Among 10 crystals of space group Pm, one with a minimum direct gap of 1.09 eV, within 0.10 eV, was sought. Each candidate was calculated in turn with HSE06@PBE in GPAW. Before these calculations, the structures had been relaxed with r2SCAN. The candidates, with their mean atomic mass as already known:

```
candidate    mean atomic mass (u)
Al4Ga2As3P3                  47.1
Hf2WMoO10                    56.9
MgCd3S4                      61.2
ZnAl2GeN4                    31.0
K2GeSnCl6                    48.2
Mg3Zn5Se8                    64.5
Cd2Pb6Se5S3                 122.4
ZrSi3Ge2N8                   30.9
Si3Sn3N8                     39.5
In4AsP3                      78.4
```

Previous results for crystals of space group Pm indicated that the minimum direct gap mostly fell as the mean atomic mass rose, those with a higher mean atomic mass having a smaller minimum direct gap. The search followed this.

The first candidate was MgCd3S4, with a minimum direct gap of 2.51 eV.

Too high, so the search moved to a higher mean atomic mass, choosing In4AsP3 at 78.4 u. It gave 1.04 eV.

This one fell within the tolerance and was taken as the result of the search for 1.09 eV.